At what biaxial strain in the (100) plane does WO3 (P2_1/c) reach a density of 7.355 g/cm³, within 0.030 g/cm³? I addressed this with a series of PBEsol calculations in VASP. Calculations can be carried out only at the following settings: -3, 0, +1.5 and +3 %.

My first run used 0 % and gave a value of 7.053 g/cm³. Given that stretching a crystal usually lowers its density, and that the value so far was too low, the appropriate next setting was −3 %. At this setting I found 7.347 g/cm³. With this value inside the tolerance, I stopped the search after two runs in total.